Goal: find the pressure at which the volume per atom of CoNiSiGe (Pmmm) equals 11.158 Å³ to within 0.030 Å³. Method: MACE-MPA-0 calculations in MACE 0.3.16. Runs can be done at 0, 3, 6, 9 and 12 GPa, and at no other setting.

Run 1 is at 0 GPa and gives 11.667 Å³. The next run uses 6 GPa and gives 11.312 Å³. This choice follows from two facts: the value so far is too high, and pressure lowers the volume per atom. The linear estimate from the last two runs is about 8.6 GPa. At 9 GPa, the nearest available setting, the result is 11.163 Å³. The value is close enough to the target of 11.158 Å³, so no further run is needed.